For PrBiTe2Cl2 (P4mm), the strain along [110] under uniaxial stress giving a volume per atom of 27.870 Å³ within 0.020 Å³ is located by calculations with MACE-MPA-0+D3(BJ) in MACE 0.3.16. Runs can be performed at -0.5, 0, +0.5 and +1 %, and at no other setting.

A first calculation at 0 % gives 27.768 Å³. It is known that stretching a crystal usually gives it more volume. As the value was too low, the search moved to +1 %, and the result was 27.995 Å³.

A straight line through the last two runs reaches the target at about +0.45 %. The nearest available setting is +0.5 %, which gives 27.883 Å³. The run at +0.5 % gives 27.883 Å³, which meets the target of 27.870 Å³. The search took three runs.